## Finding the biaxial strain in the (010) plane that gives Ca3SbP (Pmm2) a target mean nearest-neighbour distance

We look for the biaxial strain in the (010) plane at which Ca3SbP (Pmm2) has a mean nearest-neighbour distance of 2.8979 Å, within 0.0010 Å, using PET-MAD-S 1.6 calculations in UPET 0.3.1. Calculations are available only at the following settings: -2.25, -1.5, -0.75 and 0 %.

Starting at 0 %, the run gives 2.9194 Å. So far the result is too high. It is known that stretching a crystal usually moves its atoms apart. The search therefore continues with −0.75 % and obtains 2.9116 Å. The linear estimate from the last two runs is about −2.07 %. We take −2.25 %, the nearest setting available, and obtain 2.8975 Å. This lies within the tolerance of the target, so the search ends after three runs.